## Minimum direct gap of HfSiO4 (I4_1/amd) as a function of biaxial strain in the (001) plane

Target: a minimum direct gap of 6.334 eV ± 0.010 eV for HfSiO4 (I4_1/amd). Parameter varied: biaxial strain in the (001) plane. Method: r2SCAN, VASP 6.6.1. The protocol allows calculations at -1, -0.5, 0, +0.5 and +1 % and at no intermediate or further settings.

The first run is made at 0 % and gives 6.406 eV. The value exceeds the target, and one run does not show which way to go, so +0.5 % is tried next. It gives 6.328 eV. The value is within the tolerance, which ends the search after two runs.